## Search among crystals that contain gallium for a wanted band gap

The search covers 10 crystals that contain gallium. Sought: a band gap of 2.90 eV within 0.10 eV, calculated with PW91 in FLEUR, one candidate per run. Structures: relaxed with PBEsol before these calculations. Listed below, the mean atomic mass of every candidate, known beforehand.

\begin{tabular}{lrr}
\hline
candidate & structure & mean atomic mass (u) \\
\hline
ScGaN2 & P-3m1 & 35.67 \\
Li2GaInO4 & P2/m & 32.80 \\
Ga2O3 & P-3m1 & 37.49 \\
GaFe3 & Cu3Au type & 59.31 \\
ScGaN2 & P4/mmm & 35.67 \\
AlGaSbN & P3m1 & 58.12 \\
GaP & wurtzite & 50.35 \\
GaAlN2 & P3m1 & 31.18 \\
Cr3GaN & Pm-3m & 47.94 \\
ScGaN2 & P-4m2 & 35.67 \\
\hline
\end{tabular}

Among crystals that contain gallium, those with a higher mean atomic mass have mostly had a smaller band gap in earlier results. The choice follows this trend.

1. First run on GaFe3: 0.00 eV.
2. Being below the target, this result points to a crystal with a lower mean atomic mass. ScGaN2 (P-3m1), whose mean atomic mass is 35.67 u, gives 0.56 eV.
3. Since the value is below the target, GaAlN2 follows, with its lower mean atomic mass of 31.18 u. It gives 2.88 eV.

The target was 2.90 eV, and this crystal meets it. Search stopped after three runs.